A density of 6.87 g/cm³, within 0.01 g/cm³, is targeted for Cd2Hg2Te2SeS (Pmm2) by varying the biaxial strain in the (010) plane. All runs were made in GPAW 26.7.0 with PBEsol. Only a fixed set of settings can be used for the runs, namely -2.25, -1.5, -0.75 and 0 %.

The initial run was done at 0 % and yields 6.79 g/cm³. The value so far is too low. Since stretching a crystal usually lowers its density, the next run uses -1.5 %, which gives 6.89 g/cm³. The results at -1.5 % and 0 % bracket the target. A run at -0.75 %, between the two, yields 6.84 g/cm³. The closest result is 6.89 g/cm³, obtained with -1.5 %, and it is still outside the tolerance. The target of 6.87 g/cm³ lies between the results for -1.5 % and -0.75 %, which are neighbouring settings, so no further setting can be tried. Linear interpolation gives about -1.20 % as the point where the target would be reached.